The question was at which thickness of a film with (111) faces the net spin moment per atom of Fe (bcc) would reach 2.69 μB, within 0.01 μB, and we answered it with PBE calculations in SIESTA. We did not relax the structures in these runs. That had been done beforehand with PBEsol. Only the settings 4, 5.6, 7.2 and 8.9 Å are admissible for the calculations.

The first run, at 5.6 Å, gave 2.64 μB. Since the result was too low and one run said nothing about the direction, the next run went at 8.9 Å. It came out at 2.45 μB.

We had gone in the wrong direction, so we turned around and ran at 4 Å, which gave 2.69 μB. That landed within the tolerance, which ended the search.